**Screening of crystals of space group I-4 for a given effective hole mass**

The question is which of 12 crystals of space group I-4 has an effective hole mass of 0.95 mₑ, within 0.05 mₑ. The effective hole mass is calculated for one candidate at a time with PBE in VASP. The geometries were not optimized with the present method. They had been relaxed with PBEsol in advance. Values of the band gap from earlier calculations are available for all candidates and are collected below.

| candidate | band gap (eV) |
|---|---|
| MgZn4S5 | 2.458 |
| ZrHf2TiS8 | 0.685 |
| LiIn2CuTe4 | 0.715 |
| AlGaCdS4 | 2.491 |
| ZnGa2Se4 | 1.504 |
| Zr2HfSnSe8 | 0.419 |
| Hf5SiN8 | 1.816 |
| Si4GeC5 | 1.476 |
| LiZnPO4 | 4.296 |
| MgZnHg2Te4 | 0.538 |
| Li2CdSiSe4 | 2.476 |
| Zr2HfSnS8 | 0.917 |

For crystals of space group I-4, the effective hole mass is mostly larger where the band gap is larger, according to earlier results. This relation informs the selection.

The first calculation concerns Zr2HfSnS8. Its effective hole mass comes out at 0.55 mₑ. As the value is too low, a candidate with a larger band gap is selected, namely ZnGa2Se4, with 1.504 eV. Its result is 0.27 mₑ. The result for ZnGa2Se4 moved away from the target, contrary to the rule of thumb, which shows that the band gap is not the only factor. The search continues. Because the result lies below the target, the choice falls on a crystal with a larger band gap, namely Li2CdSiSe4 (2.476 eV). The calculated value is 0.93 mₑ. This satisfies the tolerance, so the crystal is the one sought. The search required three runs in total.